**Tuning the band gap of LiF (rock salt) by share of Li replaced by Na**

Search over share of Li replaced by Na for LiF (rock salt). Target band gap: 7.392 eV within 0.100 eV. Each run is a PBEsol calculation in Quantum ESPRESSO 7.5. The choice is limited to 0, 33.3, 66.7 and 100 %. Runs at other settings are not possible.

Run 1, at 0 %: 9.039 eV. An extreme setting was used for the first run. The value it gave was too high. The search can only move one way from there. 33.3 % came next. It gave 7.391 eV. The target was 7.392 eV. This result is within the tolerance. No further runs are needed.